## Searching among single layers for a wanted electron affinity

Using PW91 in PySCF 2.15.1, we calculate the electron affinity of one candidate at a time, looking among 13 single layers for one that gives 2.5 eV within 0.1 eV. Before these calculations, the crystal structures had been relaxed with a different method, PBEsol.

From earlier calculations, we already know the band gap of each candidate. They are listed here.

<table>
<tr><th>candidate</th><th>band gap (eV)</th></tr>
<tr><td>Bi3SbTe6</td><td>0.9</td></tr>
<tr><td>CuBrCl</td><td>0.8</td></tr>
<tr><td>SrIBr</td><td>4.7</td></tr>
<tr><td>CrGeTe3</td><td>0.3</td></tr>
<tr><td>WMoSe4</td><td>1.6</td></tr>
<tr><td>HgBiSe2S</td><td>0.7</td></tr>
<tr><td>WMoTe4</td><td>1.2</td></tr>
<tr><td>HgPSe2S</td><td>1.5</td></tr>
<tr><td>CuCl2</td><td>1.1</td></tr>
<tr><td>CrSnTe3</td><td>0.2</td></tr>
<tr><td>SbAsTe2S</td><td>0.6</td></tr>
<tr><td>BiSbTe2S</td><td>0.8</td></tr>
<tr><td>WMoTe2Se2</td><td>1.3</td></tr>
</table>

A useful pattern from earlier results: among single layers, a larger band gap mostly comes with a smaller electron affinity. We will use this as a guide.

1. We start with BiSbTe2S. The calculation gives 4.4 eV.
2. To bring the value down toward the target, we try WMoSe4, with a larger band gap of 1.6 eV. The result is 3.6 eV.
3. Too high. The next candidate should have a larger band gap, so we take SrIBr, at 4.7 eV, and get 2.4 eV.

This lies within the tolerance, so the search ends with this crystal.